## The band gap of CsTlF3 (Fm-3m) as a function of biaxial strain in the (001) plane

For CsTlF3 (Fm-3m), we seek the biaxial strain in the (001) plane giving a band gap of 1.72 eV, with a tolerance of 0.01 eV, from LDA calculations carried out in GPAW. Calculations are available only at -2, -1, 0, +1 and +2 %.

At 0 %, the first calculation yields 1.66 eV.
Since the result falls short of the target and the direction of change is not yet known, a second run follows at +1 %, yielding 1.68 eV.
Drawing a straight line through the last two results gives about +3.0 % for the target. At +2 %, the nearest setting available, the result is 1.72 eV.
This value falls within the tolerance, and no further runs are needed.